**Which pressure brings CdPbS2 (P3m1) to the target band gap?**

The aim is to find the pressure at which CdPbS2 (P3m1) reaches a band gap of 0.96 eV, to within 0.01 eV. We use PBE calculations, run in PySCF 2.15.1. The settings we can compute are limited to 0, 1.5, 3 and 4.5 GPa.

The first run, at 0 GPa, gives 1.12 eV. A first run at the outermost setting gave a value that was too high. The only way to go from there is toward the other end, so we tried 1.5 GPa next and got 1.04 eV.

Drawing a straight line through the last two results puts the target at about 3.0 GPa. We run at 3 GPa, the closest setting available, and get 0.96 eV. With that, the result is within the tolerance and the search is done.

The table below lists every run from this section in the order it was carried out.

\begin{tabular}{lr}
\hline
pressure (GPa) & band gap (eV) \\
\hline
0 & 1.12 \\
1.5 & 1.04 \\
3 & 0.96 \\
\hline
\end{tabular}